Finding the biaxial strain in the (100) plane at which Cu2SiSe3 (Cc) reaches a given density

Here it is shown how the biaxial strain in the (100) plane can be found at which the density of Cu2SiSe3 (Cc) equals 4.95 g/cm³ to within 0.02 g/cm³. Each run is a calculation with r2SCAN in VASP 6.6.1. Runs are restricted to a fixed set of settings, namely 0, +1.5, +3 and +4.5 %.

The first run is made at 0 %, and a value of 5.25 g/cm³ is obtained. The result obtained so far is too high. This can be corrected by using the fact that stretching a crystal usually lowers its density. On that basis +3 % is chosen, giving 5.04 g/cm³. By a linear estimate through the last two points, about +4.3 % would be needed. The run is therefore made at +4.5 %, the nearest available setting, and gives 4.94 g/cm³. The target is reached at +4.5 % with 4.94 g/cm³, and no further runs are needed.